## Searching crystals of space group I4_1/amd for a chosen density

Which of 14 crystals of space group I4_1/amd has a density of 5.31 g/cm³, within 0.10 g/cm³? We calculate the density of one candidate at a time with PBE in VASP 6.6.1. For each candidate, the table lists the mean atomic mass, which is known beforehand.

```
candidate  mean atomic mass (u)
BiNO4                        48
ZnHgF4                       57
LiInO2                       38
PdS2                         57
NbW                         138
Mn3O4                        33
MgCu2O4                      31
CrB                          31
BaAg4N2                      85
FeB                          33
CeVO4                        43
ScAlN2                       25
CeSnO4                       54
SnSiO4                       35
```

Earlier results for crystals of space group I4_1/amd show that those with a higher mean atomic mass mostly have a higher density as well. This trend guides the choice of candidates.

The search starts with ScAlN2. Its density is 4.09 g/cm³. Too low. We turn to LiInO2, whose mean atomic mass is higher at 38 u, and obtain 5.60 g/cm³. A linear estimate places the target at a mean atomic mass of about 36 u. The candidate nearest to that is SnSiO4, at 35 u, and it gives 5.30 g/cm³. The result meets the target of 5.31 g/cm³, so this crystal is the answer.